# Screening crystals with the rock-salt structure for a chosen volume per atom

Goal: among 11 crystals with the rock-salt structure, find one whose volume per atom is 21.4 Å³ within 0.9 Å³. Calculations use PBE+D3(BJ) in the unnamed code, one crystal at a time. For all candidates, the mean atomic mass is known in advance:

```
candidate,mean atomic mass (u)
LiH,3.97
SnS,75.38
ZrB,51.02
FeO,35.92
TlCl,119.91
HfN,96.25
SnSe,98.84
GeSe,75.80
BaO,76.66
SnTe,123.16
GaSb,95.74
```

Earlier results for crystals with the rock-salt structure show that a higher mean atomic mass mostly goes with a larger volume per atom. This guides the choice.

For FeO, the first candidate, the volume per atom is 9.8 Å³. The value is below the target. We move to a higher mean atomic mass and try BaO (76.66 u), which gives 21.1 Å³. This crystal fits, and the search is done after two runs.